# Finding a crystal with a given longitudinal speed of sound among crystals of space group R3m

The target is a longitudinal speed of sound of 3.216 km/s, with a tolerance of 0.200 km/s. There are 14 crystals of space group R3m to choose from. We calculate them one at a time, with PBEsol in the unnamed plane-wave code.

Before we start, let us look at what is known. Earlier calculations provide the mean nearest-neighbour distance of each candidate. The table lists them.

| candidate | mean nearest-neighbour distance (Å) |
|---|---|
| NbVCS | 2.20 |
| AlInP2 | 2.41 |
| ZnCd4Te3Se2 | 2.64 |
| Al2AsP | 2.39 |
| Mg2TeSe | 2.63 |
| Al7Sb3As4 | 2.51 |
| Y2ScGaN4 | 2.29 |
| Sc2AlIn2N5 | 2.21 |
| GaCuTe2 | 2.55 |
| Al2GaIn2N5 | 1.95 |
| Al3GaInN5 | 1.92 |
| Sc3AlInN5 | 2.20 |
| Cd3HgTe3S | 2.66 |
| Cd2PCl | 2.52 |

Earlier work on crystals of space group R3m gives us a hint. If the mean nearest-neighbour distance is larger, the longitudinal speed of sound is mostly lower. We follow this hint when choosing. Our first choice is AlInP2. For it we obtain 5.837 km/s. The target is lower than this. We move to a crystal with a larger mean nearest-neighbour distance. That is Cd3HgTe3S, at 2.66 Å. The result is 3.164 km/s. This crystal is the one we wanted. The search ends after two runs.